**How to screen crystals of three elements for a target volume per atom**

In this example, the question is which of 11 crystals of three elements has a volume per atom of 25.34 Å³, within 0.30 Å³. We calculate the volume per atom for one candidate at a time, using SevenNet-l3i5 in SevenNet.

As a starting point, the known mean atomic mass of every candidate is listed in the table below.

\begin{tabular}{lr}
\hline
candidate & mean atomic mass (u) \\
\hline
Al2GaN3 (P-3m1) & 27.62 \\
Fe2CoNi2 (P4/n) & 57.60 \\
ZrFe2Si2 (I4/mmm) & 51.82 \\
Lu2Sn2O7 (C2/m) & 63.58 \\
VSbSe4 (Imma) & 81.43 \\
MgNi2O4 (Fddd) & 29.38 \\
Ni3RuSi8 (P4/mmm) & 41.82 \\
MgHf2O5 (Cmcm) & 57.66 \\
Fe2WB3 (Cmcm) & 54.66 \\
W3MoO12 (P4/mmm) & 52.47 \\
GaInO3 (R-3c) & 46.51 \\
\hline
\end{tabular}

Since earlier results for crystals of three elements show that a higher mean atomic mass mostly comes with a larger volume per atom, the mean atomic mass gives us a hint about where to look.

To start, we calculate MgHf2O5 and obtain 13.47 Å³.

This is too low, so a crystal with a higher mean atomic mass is taken next: VSbSe4, with 81.43 u. It gives 25.48 Å³.

This is the crystal we were looking for, so the search is finished.